The pressure at which the lattice parameter c of Co4AsC2Cl (P-6m2) reaches 10.967 Å, within 0.008 Å, is sought. It is determined by calculations with PBEsol in VASP. The available settings are restricted to 0, 2, 4 and 8 GPa.

The initial run is carried out at 8 GPa and gives 10.815 Å. So far the value is too low. It is known that pressure usually shortens the lattice parameters, and the search is therefore moved to 4 GPa, where 10.887 Å results. A linear estimate from the last two results places the target near -0.4 GPa. The closest setting available is 0 GPa, which yields 10.969 Å. The result agrees with the target, 10.967 Å, to within the tolerance. The search is therefore stopped.

A complete record of the runs, arranged in the order of execution, is given in the table below.

| pressure (GPa) | c (Å) |
|---|---|
| 8 | 10.815 |
| 4 | 10.887 |
| 0 | 10.969 |